Which of 10 crystals that contain indium has a Debye temperature of 96.2 K, within 5.0 K? Candidates are calculated one after another with PET-OMAD-S in UPET 0.3.1.

The table lists the candidates with their known mean atomic masses.

```
candidate       structure  mean atomic mass (u)
YScInN3              I4mm                    48
AlIn5P6             P-4m2                    66
InNi               P6/mmm                    87
In2Cd        antifluorite                   114
Al3InAs4               Pm                    62
AlGa2In3As6          C222                    80
AlInCdSe4             I-4                    81
In2SbP                R3m                    96
GaInAg2Te4           Fmm2                   114
Al2In2SbP3           Amm2                    62
```

Earlier results for crystals that contain indium show that those with a higher mean atomic mass mostly have a lower Debye temperature. This guides the choice among the candidates.

The first candidate is YScInN3, with a Debye temperature of 575.2 K.

Since the result exceeds the target, In2Cd follows, its mean atomic mass being higher at 114 u. The result is 93.5 K.

This is the crystal the search was looking for, found after two runs.